At which strain along [1-100] under uniaxial stress does the volume per atom of Ti2CN (R-3m) reach 10.109 Å³, within 0.010 Å³? Calculations with PET-MAD-S 1.6 in UPET 0.3.1 answer this. Only the values 0, +1.5, +3 and +4.5 % can be sampled in the calculations.

At 0 %, the first run gives 9.868 Å³. The value is too low at this point. We moved to +3 %, since stretching a crystal usually gives it more volume. The new value is 10.022 Å³. From a straight line through the last two points, the target lies at about +4.7 %. The run at +4.5 % gives 10.104 Å³. With 10.104 Å³ at +4.5 %, the target of 10.109 Å³ is met. In total, three runs were made.